**Screening crystals that contain calcium by band gap**

We look for a crystal among 16 crystals that contain calcium with a band gap of 2.30 eV. A deviation of up to 0.20 eV is accepted. Each candidate is calculated separately with VASP at the r2SCAN+D3(BJ) level. Before these calculations, all structures had been relaxed with PBEsol. For all candidates, the mean atomic mass is known in advance:

\begin{tabular}{lrr}
\hline
candidate & structure & mean atomic mass (u) \\
\hline
Sr2CaF6 & Immm & 36.6 \\
CaZn2AsP & P2/m & 55.3 \\
SrCaSn2O6 & Amm2 & 46.1 \\
Ca2Si3Pb3 & P-4m2 & 98.3 \\
CaSnNCl & R3m & 52.1 \\
CaZn2BiP & Pmmm & 82.2 \\
SrCaCd4Sb4 & P-3m1 & 106.4 \\
SrCaO2 & P4/mmm & 39.9 \\
SrCaSn2O6 & P4/mmm & 46.1 \\
Ca2CuO3 & Immm & 31.9 \\
SrCaO2 & P-6m2 & 39.9 \\
CaSnO3 & R-3 & 41.4 \\
CaCdPb & P-62m & 119.9 \\
Ca2HN & P-3m1 & 23.8 \\
CaH2 & Pnma & 14.0 \\
Ca2Sn3Pb3 & P-4m2 & 132.2 \\
\hline
\end{tabular}

The choice is guided by earlier results for crystals that contain calcium. They show that a higher mean atomic mass mostly comes with a smaller band gap. The first candidate is Sr2CaF6. Its band gap comes out as 7.72 eV. Too high. We move to a higher mean atomic mass and try Ca2Sn3Pb3 (132.2 u). The result is 0.00 eV. From a linear estimate, the target sits at a mean atomic mass of about 103.7 u. SrCaCd4Sb4 (106.4 u) is the closest candidate left. We get 0.46 eV. Since the value is too low, we look for a lower mean atomic mass. CaZn2BiP has 82.2 u. It gives 0.00 eV. The rule of thumb fails for CaZn2BiP. Its result moved away from the target, so the mean atomic mass is not the whole story. Since the value is too low, we look for a lower mean atomic mass. SrCaSn2O6 (Amm2) has 46.1 u. It gives 2.28 eV. This is the crystal the search was after. It took five runs to find it.